## Search for a wanted net spin moment per atom among crystals that contain iron

We look for a crystal with a net spin moment per atom of 0.47 μB, within 0.08 μB, among 13 crystals that contain iron. Candidates are calculated one at a time with optB86b-vdW, using VASP. The crystal structures had been relaxed with PBEsol before these calculations were run. From earlier calculations, the density of states near the Fermi level is already known for each candidate. The values are as follows.

| candidate | DOS within 0.2 eV of the Fermi level (states/eV per atom) |
|---|---|
| MnFe3Co2 (P-3m1) | 1.042 |
| FeNi (P4/mmm) | 0.654 |
| Fe4Co3Rh (P4/mmm) | 0.873 |
| Fe3Co3Pb2C2 (Pmmm) | 0.837 |
| MnAl2Fe (P4/mmm) | 0.791 |
| LaFeO3 (cubic perovskite) | 0.528 |
| AlFeCo3Pd3 (P-4m2) | 0.926 |
| Fe2MoB4 (Immm) | 0.542 |
| FePd (C2/m) | 0.670 |
| FeCo (Cmmm) | 0.929 |
| Fe2Pt (R32) | 1.068 |
| AlFeCu3Pd3 (P-4m2) | 0.607 |
| FePd3 (R-3m) | 0.979 |

The selection is guided by a trend seen in earlier results for crystals that contain iron: a higher density of states near the Fermi level mostly comes with a larger net spin moment per atom. The search begins with FeNi. Its net spin moment per atom is 1.57 μB. This is too high, so the next candidate has a lower density of states near the Fermi level: LaFeO3, whose density of states near the Fermi level is 0.528 states/eV per atom. It gives 0.51 μB. This crystal meets the requirement, and the search ends here.